Here the task is to find the share of F replaced by H that brings the Debye temperature of LiF (rock salt) to 1029.23 K, with a tolerance of 20.00 K. The runs are done with PBEsol in VASP 6.6.1. I can only run the calculation at 0, 33.3, 50, 83.3 and 100 %, so I will restrict the search to these settings.

I begin at 0 %, which gives 735.32 K. My first run used a setting at one end of the range, and the value came out too low. That leaves settings on one side only, so I try 50 % next, which gives 844.58 K. The value moved towards the target without reaching it, so I go further, to 83.3 %. It gives 1018.64 K. This is close enough to the target of 1029.23 K, and the search ends after three runs.